Screening crystals of space group C2 for a target density

This memo covers a search through 13 crystals of space group C2 for a density of 4.6 g/cm³, with a tolerance of 0.1 g/cm³. I run PBEsol calculations in Quantum ESPRESSO 7.5 on one candidate at a time. The mean atomic mass of each candidate is known in advance, as listed here.

```
candidate   mean atomic mass (u)
La4SeSO12                   47.7
CsRb3O4                     56.7
HfTi5C2N2                   47.0
TaNb3Sb4                   118.3
In2Cu2TeS3                  72.6
Sc2BiSbS4                   68.6
Li6HS2I                     23.4
BaSrGa4Te8                 108.9
Al8CoCu3                    38.8
Si2CO6                      18.2
ZrTi5C2N2                   38.3
Ga3As2PO12                  32.3
CuAg5As2S8                  63.1
```

Among crystals of space group C2, a higher mean atomic mass has mostly gone with a higher density in earlier results, so I chose the next candidate on that basis.

Starting with HfTi5C2N2, I obtain a density of 6.6 g/cm³. Above the target, so next comes Si2CO6, whose mean atomic mass is lower at 18.2 u. It gives 2.9 g/cm³. The straight line through the last two results meets the target near a mean atomic mass of 31.4 u, so I ran Ga3As2PO12, whose mean atomic mass of 32.3 u is the closest left. It gives 4.0 g/cm³. A straight line through the last two points gives a target mean atomic mass of roughly 40.0 u. Among those left, Al8CoCu3 is closest at 38.8 u, and its result is 4.6 g/cm³. This is the crystal I was looking for, so the search ends here.